Selection among crystals that contain sulfur by band gap

This memo records a search among 14 crystals that contain sulfur for a band gap of 2.836 eV within 0.090 eV, calculating one candidate at a time with HSE06@PBE in GPAW. The geometries used here come from an earlier relaxation with PBE. The mean atomic mass of each candidate is already known and is listed below.

| candidate | mean atomic mass (u) |
|---|---|
| Mg2Hg4SeS5 (P3m1) | 90.9 |
| AlGaCdS4 (P2) | 48.2 |
| Ba2ZrHfS6 (P4/mmm) | 73.7 |
| Al2S3 (Cc) | 30.0 |
| Ga2In2SeS3 (Pm) | 68.0 |
| Li4GeCS6 (Cm) | 25.4 |
| Mg4Te2SeS (Imm2) | 57.9 |
| ZnS (NiAs type) | 48.7 |
| ZnHgPb6S8 (P2/m) | 110.4 |
| MgZn2CdS4 (Pm) | 49.5 |
| Cd5Te2Se2S (Cm) | 100.7 |
| Zn6TeS5 (Cm) | 56.7 |
| Zn2SeS (Pmc2_1) | 60.4 |
| CaZn6CdS8 (P-42m) | 50.1 |

For crystals that contain sulfur, earlier results show that those with a higher mean atomic mass mostly have a smaller band gap. The next candidate is chosen on this basis. The first candidate is MgZn2CdS4, with a band gap of 2.933 eV. The last value is too high. Moving to a higher mean atomic mass, the next candidate is CaZn6CdS8, with 50.1 u. It gives 2.897 eV. The target of 2.836 eV is met by this crystal, and the search stops here.